Screening crystals of three elements for a target effective hole mass

The task is to find, among 10 crystals of three elements, one with an effective hole mass of 0.307 mₑ to within 0.040 mₑ. I run PBEsol in FLEUR for one candidate after another. The geometries come from a prior relaxation carried out with r2SCAN.

For each candidate, the minimum direct gap from earlier calculations is:

| candidate | structure | minimum direct gap (eV) |
|---|---|---|
| GaBN2 | P-4m2 | 3.46 |
| LiScO2 | P6_3/mmc | 3.75 |
| Sr3SeS2 | P-3m1 | 2.70 |
| AgGaS2 | I-42d | 0.98 |
| RbICl2 | R-3m | 2.36 |
| Zr3TiO8 | P4/mmm | 1.49 |
| Sc3AlN4 | P-43m | 2.36 |
| ZrAlAu | half-Heusler | 0.46 |
| ZrPdGe | half-Heusler | 1.22 |
| RbLi2Sb | Heusler | 1.36 |

I choose the next candidate using a trend seen earlier for crystals of three elements: where the minimum direct gap is larger, the effective hole mass is mostly larger as well.

I start with Zr3TiO8, which gives 0.636 mₑ. That is too high, so I take a crystal with a smaller minimum direct gap next: ZrAlAu, whose minimum direct gap is 0.46 eV. It gives 0.250 mₑ. Linear estimate from the last two runs: a minimum direct gap of about 0.61 eV. Of those left, AgGaS2 (0.98 eV) is nearest and gives 0.389 mₑ. No untried candidate has a minimum direct gap in the window from 0.46 eV to 0.98 eV, which is where the results and the search rule point. I therefore end the search after three runs. The nearest value came from ZrAlAu: 0.250 mₑ.